I want to know at what pressure the lattice parameter a of Nb2VN3 (P-3m1) comes to 3.0220 Å, within 0.0020 Å, and I determine this from PET-MAD-S 1.6 calculations run in UPET. I can run the calculation at 0, 1.5, 3 and 6 GPa and at no other setting.

Starting point: 1.5 GPa, with a result of 3.0326 Å. The value so far is too high. Since pressure usually shortens the lattice parameters, I moved to 3 GPa, which gave 3.0266 Å. The direction was right, but the step was too short. The next run is at 6 GPa, with 3.0150 Å. The search ends without a match. Between the neighbouring settings 3 GPa and 6 GPa the result crosses 3.0220 Å, but neither run is within tolerance. I record 3 GPa as the closest, with 3.0266 Å, and estimate by straight-line interpolation that 3.0220 Å would be reached at about 4.2 GPa.